### Screening the effective electron mass of crystals of space group Pm

Among 12 crystals of space group Pm, we seek one whose effective electron mass is 0.09 mₑ within 0.02 mₑ, calculating candidates one by one with r2SCAN in GPAW.

Earlier calculations provide the band gap of all candidates, as summarized below.

| candidate | band gap (eV) |
|---|---|
| Zn2TeSe | 1.51 |
| AlInAsP | 1.48 |
| Mg3Zn2CdS6 | 2.73 |
| Al2GaIn3As6 | 0.73 |
| YScIn2N4 | 1.60 |
| AlIn3As4 | 0.61 |
| Zn7HgTe7Se | 1.01 |
| ZnCd3SeS3 | 1.62 |
| Mg3Zn2CdTe6 | 1.78 |
| MgZn3SeS3 | 2.60 |
| LaYH2O4 | 4.46 |
| LaLuSc2O6 | 3.74 |

For crystals of space group Pm, earlier results link a larger band gap with a larger effective electron mass in most cases, which indicates where to look next.

1. Calculation starts with MgZn3SeS3, whose effective electron mass comes out at 0.20 mₑ.
2. Since the result exceeds the target, the next choice is Mg3Zn2CdTe6, whose band gap of 1.78 eV is smaller. It yields 0.15 mₑ.
3. Joining the last two points by a straight line gives about 0.80 eV as the band gap for the target. Among those left, Al2GaIn3As6 at 0.73 eV is nearest, with a result of 0.06 mₑ.
4. A straight line through the last two results puts the target at a band gap of about 1.08 eV. Of the remaining candidates, Zn7HgTe7Se comes nearest with 1.01 eV and gives 0.13 mₑ.

The results so far, read with the rule that directed the search, narrow the band gap of the wanted crystal to the range from 0.73 eV to 1.01 eV. No candidate not yet computed falls within it, so the search ends here after four runs. The best approach to the target of 0.09 mₑ was 0.06 mₑ, obtained for Al2GaIn3As6.